Finding the strain along [001] under uniaxial stress at which TiO2 (P4_2/mnm) reaches a target volume per atom

I ask at which strain along [001] under uniaxial stress the volume per atom of TiO2 (P4_2/mnm) reaches 10.45 Å³, within 0.01 Å³, and answer this with PBEsol calculations in VASP. For this question I was limited to 0, +1, +2 and +3 %.

I start at 0 % and obtain 10.35 Å³. At this point my result was too low. It is known that stretching a crystal usually gives it more volume, so the next setting I chose was +1 %, and it yielded 10.38 Å³.

From a linear estimate based on the last two runs, I expect the target near +3.3 %. I run the closest available setting, +3 %, and obtain 10.45 Å³. The result agrees with 10.45 Å³ within the tolerance, which concluded the search. In total I made three runs.

The table below lists all runs described above, in the order in which I performed them.

<table>
<tr><th>strain (%)</th><th>volume per atom (Å³)</th></tr>
<tr><td>0</td><td>10.35</td></tr>
<tr><td>1</td><td>10.38</td></tr>
<tr><td>3</td><td>10.45</td></tr>
</table>